Finding a crystal with a target density among crystals of space group P3_121

The aim is to find, among 9 crystals of space group P3_121, one with a density of 7.299 g/cm³ to within 0.200 g/cm³. Each candidate is calculated in turn with PBEsol in VASP 6.6.1. The table below lists the mean atomic mass of each candidate, which is already known:

| candidate | mean atomic mass (u) |
|---|---|
| W | 184 |
| Cl | 35 |
| Be | 9 |
| Ca | 40 |
| Li | 7 |
| Sc | 45 |
| B | 11 |
| Sr | 88 |
| In | 115 |

Among crystals of space group P3_121, a higher mean atomic mass has mostly gone with a higher density in earlier results, and the search uses this as a guide. Starting with Sc, we obtain 3.169 g/cm³. Too low. The next choice is In, whose mean atomic mass of 115 u is higher, and its result is 7.192 g/cm³. This crystal falls within the tolerance and is therefore the match. The search took two runs.